Choosing the thickness of a film with (001) faces for a set minimum direct gap in NaBF4 (Cmcm)

The question is which thickness of a film with (001) faces brings the minimum direct gap of NaBF4 (Cmcm) to 9.165 eV within 0.008 eV. It is answered by runs with r2SCAN in VASP. Results can be obtained at 3.5, 6.9, 10.4 and 13.8 Å only.

The search begins at 6.9 Å, which gives 9.119 eV. The value is too low. A single run gives no direction, so the next try is at 10.4 Å. The result is 9.163 eV. This is within the tolerance. The search ends.